Task: find which of 11 point defects in crystals that contain arsenic has a change in volume per atom of 0.453 %, within 0.060 %. Change in volume per atom calculated one candidate at a time with PBEsol in the unnamed code.

Distance to the site's neighbours for each candidate, from earlier calculations:

\begin{tabular}{lrrr}
\hline
candidate & crystal structure & defect & mean distance to neighbours (Å) \\
\hline
AlInAsP & R3m & Ge-doped, +3\% biaxial strain in the (0001) plane, cell of 28 atoms & 2.5565 \\
Ga5SbAs4 & Cm & Si-doped, cell of 30 atoms & 2.3839 \\
Ga3SbAs2 & P3m1 & 5.56\% C & 2.0567 \\
HfMoAs4 & Cm & Zn-doped, cell of 36 atoms & 2.9126 \\
Ag3AsS4 & Pmn2\_1 & Ge-doped, cell of 32 atoms & 2.2353 \\
Cu6Hg3As4S12 & R3 & O-doped, cell of 25 atoms & 2.3485 \\
CdAs2 & I4\_122 & Si-doped, cell of 24 atoms & 2.4712 \\
ScAl2Ga3As6 & P31m & Mg-doped, cell of 36 atoms & 2.5720 \\
AlIn5As2P4 & Cm & Ge-doped, cell of 36 atoms & 2.5518 \\
GaAl3As4 & Amm2 & Sn-doped, cell of 64 atoms & 2.6186 \\
NbAsP & C2/m & Se-doped, cell of 36 atoms & 2.3959 \\
\hline
\end{tabular}

For point defects in crystals that contain arsenic, earlier results give a trend: where the distance to the site's neighbours is larger, the change in volume per atom is mostly larger. The choice of candidates follows this.

Run 1, Ga3SbAs2 with 5.56% C: change in volume per atom -2.314 %. This is too low, so the next candidate has a larger distance to the site's neighbours: Sn-doped GaAl3As4, with 2.6186 Å. It gives 0.809 %. Linear estimate: distance to the site's neighbours about 2.5545 Å. Closest remaining candidate Ge-doped AlInAsP (2.5565 Å): 0.433 %. This is the crystal sought. Search closed.